The question here is at which pressure the volume per atom of FeNi (P4/mmm) reaches 11.026 Å³, within 0.020 Å³. Calculations with PBE in GPAW 26.7.0 are used to answer it. Calculations are available only at the following settings: 0, 1.5, 3 and 6 GPa.

We begin at 0 GPa and obtain 11.374 Å³. With the result too high, we can rely on a simple physical fact: pressure lowers the volume per atom. The setting that this suggests next is 1.5 GPa, and it gives 11.285 Å³. Following a straight line through the previous two results leads to about 5.9 GPa, so the next run is at 6 GPa. It gives 11.037 Å³. Since this agrees with 11.026 Å³ within the tolerance, the search is complete after three runs.

It is useful to see these runs side by side, so the table below repeats each of them in the order in which it was made.

```
pressure (GPa)  volume per atom (Å³)
0                             11.374
1.5                           11.285
6                             11.037
```